**Which of the crystals of three elements has the minimum direct gap we are after?**

We are looking for a crystal with a minimum direct gap of 1.302 eV, within 0.040 eV, among 9 crystals of three elements. The minimum direct gap of each candidate is calculated with AM05 in Elk 10.4.9, one by one. The atomic positions and cell shapes come from an earlier relaxation with r2SCAN. The table below gives the mean atomic mass, which is known for all candidates:

| candidate | structure | mean atomic mass (u) |
|---|---|---|
| AlGa2Sb3 | I-4m2 | 89 |
| SrTiO3 | cubic perovskite | 37 |
| MgHgTe2 | R3m | 120 |
| AlAgTe2 | P-4m2 | 98 |
| Li3AgSe2 | R-3m | 48 |
| Al2AsP | Pmn2_1 | 40 |
| Ge3SnO8 | P2/m | 39 |
| ZrRuTe | half-Heusler | 107 |
| CsNbO3 | cubic perovskite | 55 |

Previous results give us a rule of thumb for crystals of three elements. When their mean atomic mass is higher, their minimum direct gap is mostly smaller, and this guides the choice.

We start with AlGa2Sb3, which comes out at 0.356 eV. Since the value falls short, we look for a lower mean atomic mass and choose SrTiO3, with 37 u. Its result is 2.173 eV. The last two results, joined by a straight line, reach the target at a mean atomic mass of about 62 u. Among the remaining crystals, CsNbO3 is nearest with 55 u, giving 1.326 eV. So this is the crystal we set out to find, and it took three runs to get there.